Searching crystals of space group P-4m2 for a target elastic constant C11

One at a time, 12 crystals of space group P-4m2 are calculated with MACE-MPA-0 in MACE until one gives an elastic constant C11 of 47.0 GPa within 10.0 GPa.

For each candidate, the volume per atom from earlier calculations is shown below.

| candidate | volume per atom (Å³) |
|---|---|
| GaAlP2 | 20.820 |
| In3AgSb2Se2 | 32.619 |
| LiTlSnAs2 | 31.160 |
| NbSi3C4 | 11.389 |
| Cs2K3NaTeO2 | 36.076 |
| AlIn2AuSb4 | 32.856 |
| Fe2CuAuSb2 | 17.033 |
| La2MoSbSe2 | 26.684 |
| AgInTe2 | 35.076 |
| TiCo8Mo3 | 12.191 |
| HgPbS2 | 31.601 |
| CuHgTeS | 26.079 |

The choice of candidates relies on a trend from earlier results for crystals of space group P-4m2: a larger volume per atom mostly goes with a lower elastic constant C11. The calculation for TiCo8Mo3 comes first and returns 291.6 GPa. Next is In3AgSb2Se2, whose volume per atom of 32.619 Å³ is larger. Its result is 69.5 GPa. A straight line through the last two results puts the target at a volume per atom of about 34.688 Å³. Closest among those left is AgInTe2 (35.076 Å³), which gives 52.9 GPa. The result matches the target of 47.0 GPa, so this crystal is the one sought.